CaSiO3 (cubic perovskite): setting the band gap with the strain along [001] under uniaxial stress

Using DD-RSH-CAM in VASP 6.6.1, we look for the strain along [001] under uniaxial stress that brings the band gap of CaSiO3 (cubic perovskite) to 7.495 eV, with a tolerance of 0.020 eV. Before these calculations, all structures were relaxed with HSE06. The available settings are limited to -4.5, -3, -1.5 and 0 %.

The first calculation is done at 0 %. It comes out at 7.386 eV. The value from the first run, made at one end of the range of settings, is too low. The remaining candidates all lie on one side of it. Taking -3 % next, we get 7.579 eV. A linear estimate from the last two runs points to about -1.7 %. The nearest setting we can use is -1.5 %, and it gives 7.481 eV. This is close enough to the target, and no further runs are needed.

Here is a summary of all the runs above, kept in the order in which they were carried out.

| strain (%) | band gap (eV) |
|---|---|
| 0 | 7.386 |
| -3 | 7.579 |
| -1.5 | 7.481 |